**Crystals that contain germanium with a desired net spin moment per atom**

The target is a net spin moment per atom of 0.73 μB within 0.04 μB. Candidates are 13 crystals that contain germanium, calculated successively with PBEsol in GPAW 26.7.0. Previously calculated volumes per atom of the candidates are given below.

| candidate | structure | volume per atom (Å³) |
|---|---|---|
| CoNiGe2 | P4/mmm | 12.25 |
| CoMoGe | P-62m | 13.17 |
| LaCrGe3 | P6_3/mmc | 18.41 |
| Co4NiGe | P-6m2 | 10.97 |
| LiFe6Si3Ge | R3m | 11.75 |
| MnGeO3 | R3c | 10.00 |
| Ti3Co3SiGe2 | P-62m | 13.05 |
| Fe6Si3Ge2Sn | P3m1 | 13.67 |
| MnFe2Ge | Heusler | 11.19 |
| ZrFe6Si5Ge | P-6m2 | 12.25 |
| CoRu3Si2Ge2 | Pm | 13.50 |
| Fe6SiGeSn | P-6 | 12.71 |
| CeCo2Ge2 | I4/mmm | 15.82 |

Earlier results show that crystals that contain germanium with a larger volume per atom mostly have a smaller net spin moment per atom. The selection follows this trend.

The calculation begins with CoMoGe and yields 0.38 μB. To raise the result, the next candidate has a smaller volume per atom: MnFe2Ge at 11.19 Å³, yielding 0.75 μB. This crystal is the one sought, and the search ends.